Among 13 crystals that contain cadmium, one with a mean nearest-neighbour distance within 0.02 Å of 2.28 Å is sought. Calculations are performed with optB86b-vdW in VASP for a single candidate at a time.

As a basis for the selection, the table lists the previously known mean atomic mass of each candidate.

| candidate | mean atomic mass (u) |
|---|---|
| LiCdAu6 (P4/mmm) | 162.6 |
| CdCuO2 (R3m) | 52.0 |
| Y2MgCdNi (Cmmm) | 74.6 |
| Cd2SO (P3m1) | 68.2 |
| NbCd2SbAs4 (Pmm2) | 92.4 |
| CdTe (zinc blende) | 120.0 |
| Cd2Bi2BrClO4 (Pm) | 82.2 |
| Cd3HgSe4 (P-43m) | 106.7 |
| CdCo (WC type) | 85.7 |
| Cd5Se3S2 (I-4m2) | 86.3 |
| Zn2CdSe3 (Imm2) | 80.0 |
| Cd2Ge3 (C2/m) | 88.5 |
| MgCd5Te3Se3 (P3m1) | 100.5 |

The choice of candidates is guided by earlier results for crystals that contain cadmium, in which a higher mean atomic mass mostly accompanies a larger mean nearest-neighbour distance.

1. The first calculation, for Cd3HgSe4, gives 2.66 Å.
2. As the result exceeds the target, the next candidate should have a lower mean atomic mass. Y2MgCdNi, at 74.6 u, is chosen and yields 2.83 Å.
3. Against the expected tendency, Y2MgCdNi gives a value further from the target. This shows that the mean atomic mass alone does not determine the outcome, and the search proceeds. Since the result is too high, the search moves to a lower mean atomic mass. The candidate CdCuO2, whose mean atomic mass is 52.0 u, gives 2.02 Å.
4. Drawing a straight line through the two most recent results, one expects the target at a mean atomic mass of roughly 59.3 u. Among those left, Cd2SO (68.2 u) is nearest, and its result is 2.30 Å.

Accordingly, this is the crystal sought, and the search is concluded.